The target is a volume per atom of 10.412 Å³ for InAlN2 (R-3m), with a tolerance of 0.020 Å³. The setting varied is the biaxial strain in the (0001) plane. Each run uses WC in Quantum ESPRESSO 7.5. Calculations could be carried out at -0.5, 0, +0.5 and +1 % and at no other settings.

The first run, at 0 %, gives 10.457 Å³.

The value obtained so far is too high. Since stretching a crystal usually gives it more volume, the search moves to -0.5 %. This run gives 10.373 Å³. The target of 10.412 Å³ is not reached within the tolerance by any available setting. It lies between the results of the neighbouring settings -0.5 % and 0 %. The nearer result is 10.373 Å³, obtained with -0.5 %. A linear estimate places the target at about -0.27 %.